Which of 13 crystals that contain copper has a volume per atom of 19.24 Å³, within 0.60 Å³? To find out, I calculated the volume per atom with LDA in CP2K for one candidate after another. I already had the mean atomic mass of each candidate. The list follows.

| candidate | mean atomic mass (u) |
|---|---|
| InCuH2O2 (C2) | 35.40 |
| Cu2O (antifluorite) | 47.70 |
| CuHgTeS (P3m1) | 105.95 |
| TiCu2HgTe4 (I-42m) | 110.74 |
| InCu3O2 (Cmce) | 56.24 |
| MgCuPI (R3m) | 61.43 |
| Al3Cu (P4/mmm) | 36.12 |
| CuPbBi2 (P4/mmm) | 172.18 |
| Ga3InCu4O8 (P-3m1) | 44.14 |
| Y2ScCu3O6 (C2/m) | 42.45 |
| ZnCuAgSnS4 (I-4) | 60.47 |
| In2Cu (antifluorite) | 97.73 |
| CuScO2 (P-6m2) | 35.12 |

For crystals that contain copper, the earlier data suggest a pattern: the mean atomic mass and the volume per atom mostly rise together. So when I needed a larger volume per atom, I looked at candidates with a higher mean atomic mass. The search began with MgCuPI, which gave a volume per atom of 21.88 Å³. Since the result was too high, the next candidate needed a lower mean atomic mass. I chose Ga3InCu4O8, with 44.14 u, and got 11.38 Å³. A linear estimate from the last two results points to a mean atomic mass of about 57.08 u. Among those left, InCu3O2 with 56.24 u comes closest, and its result was 15.07 Å³. From a linear estimate through the last two results, the target lies near a mean atomic mass of 69.91 u. The closest remaining candidate is ZnCuAgSnS4, at 60.47 u. It gave 20.22 Å³. The search ended with no crystal found. From the rule I followed and the values collected so far, I expected the mean atomic mass of the wanted crystal to fall between 56.24 u and 60.47 u. No candidate left untried has a mean atomic mass in that interval. Of the crystals I did compute, ZnCuAgSnS4 came closest, with 20.22 Å³.